The search looks among 10 crystals that contain tellurium for one with an effective electron mass of 0.190 mₑ, to within 0.010 mₑ. Candidates are calculated one after the other with PBE in GPAW 26.7.0.

The following values of minimum direct gap come from earlier calculations on the candidates.

```
candidate           minimum direct gap (eV)
Al2Te3 (R3)                             0.6
BiSbTe2S (C2/m)                         0.4
Mg2Zn2TeSe3 (Fmm2)                      1.6
Mg2TeSe (P-6m2)                         1.3
CuAu2TeS3I (Cm)                         0.8
Cd6Te2SeS3 (P31m)                       0.3
BaCaMgTeO6 (F-43m)                      2.2
ZnHg2Te3 (C2)                           0.9
Zn3Te2S (Cm)                            0.6
Ge2TeS (Cm)                             0.7
```

In earlier results for crystals that contain tellurium, minimum direct gap and effective electron mass have mostly risen together, a larger minimum direct gap going with a larger effective electron mass. This helps decide which candidate to try. Starting with BiSbTe2S, the effective electron mass comes out at 0.162 mₑ. Since the value is too low, the search turns to a larger minimum direct gap, choosing Al2Te3 (0.6 eV). It gives 0.158 mₑ. Contrary to the rule of thumb, Al2Te3 took the value further from the target. The minimum direct gap is evidently not the only factor, and the search goes on. Since the value is too low, the search turns to a larger minimum direct gap, choosing Ge2TeS (0.7 eV). It gives 0.185 mₑ. This crystal is the one that was looked for, so the search ends after three runs.